The task is to find, among 11 crystals of space group R3m that contain nitrogen, one with a minimum direct gap within 0.090 eV of 2.268 eV. Each candidate requires a separate r2SCAN calculation in VASP. Earlier calculations give the following values of mean nearest-neighbour distance for the candidates.

| candidate | mean nearest-neighbour distance (Å) |
|---|---|
| InAlN2 | 1.95 |
| YScIn2N4 | 2.32 |
| NaAsIN | 2.53 |
| GaB4N5 | 1.57 |
| GaInN2 | 2.00 |
| AlB4P4N | 1.88 |
| NaCNO | 1.50 |
| ScGaIn2N4 | 2.24 |
| Sc2AlGa2N5 | 2.13 |
| AgCNO | 1.49 |
| Al2GaInN4 | 1.92 |

For crystals of space group R3m that contain nitrogen, earlier results indicate that the minimum direct gap is mostly smaller where the mean nearest-neighbour distance is larger. The search uses this as a guide.

Run 1: Al2GaInN4, 1.434 eV. The result falls short of the target. The next candidate has a smaller mean nearest-neighbour distance: GaB4N5 (1.57 Å), giving 3.400 eV. From a straight line through the two latest results, the mean nearest-neighbour distance sought is about 1.77 Å, so AlB4P4N, whose mean nearest-neighbour distance of 1.88 Å is nearest among those remaining, is calculated next. It gives 2.296 eV. With this result the crystal matches the target of 2.268 eV within the tolerance, and the search stops.